The pressure is sought at which Nb (bcc) has a density of 9.198 g/cm³, with a tolerance of 0.040 g/cm³. Calculations with EAM in LAMMPS decide the question. Runs can be performed at 0, 5, 10, 15 and 20 GPa, and at no other setting.

Starting at 0 GPa, the result is 8.524 g/cm³. The current result is too low, and pressure raises the density. The search therefore moves to 10 GPa. Result: 9.005 g/cm³. From the last two runs a linear estimate gives about 14.0 GPa, so the next run is at 15 GPa, the nearest setting to it. It returns 9.215 g/cm³. The tolerance is met, and no further runs are needed. The search took three runs.